Matching a target maximum zone-centre phonon frequency without LO shift within crystals that contain silicon

Which of these 13 crystals that contain silicon has a maximum zone-centre phonon frequency without LO shift of 440.2 cm⁻¹, within 20.0 cm⁻¹? I calculate the maximum zone-centre phonon frequency without LO shift one candidate at a time, with PET-OMat-S in UPET 0.3.1.

Known mean atomic mass for all candidates:

```
candidate       structure  mean atomic mass (u)
HfMo2SiO8             I-4                    44
Si5Ge3SnC3           P3m1                    43
HfSiGe2             P-4m2                    88
RuSiS4               Cmmm                    43
TiSiC2              P-4m2                    25
LaRu2Si2           I4/mmm                    79
VMoSi4               Cmmm                    43
Cu2SiAsP             P4mm                    52
TaSi5SnC5            P3m1                    42
Ni4PdPt3Si8            Pm                    72
NbNiSi       half-Heusler                    60
HfVW2Si4             Pmm2                    89
BeAl2SiAs4          I-42m                    49
```

For crystals that contain silicon, I know from earlier results that the maximum zone-centre phonon frequency without LO shift is mostly lower when the mean atomic mass is higher. I pick candidates accordingly.

1. Starting with TaSi5SnC5: 914.3 cm⁻¹.
2. That is above the target. Next is HfSiGe2, with a higher mean atomic mass of 88 u. Result: 336.5 cm⁻¹.
3. The last two results, joined by a straight line, point to a mean atomic mass of about 80 u. I pick LaRu2Si2, at 79 u, and get 381.7 cm⁻¹.
4. Linear estimate: the target lies near a mean atomic mass of 67 u. The closest remaining candidate is Ni4PdPt3Si8 (72 u), which gives 445.0 cm⁻¹.

That matches 440.2 cm⁻¹, so the search ends here.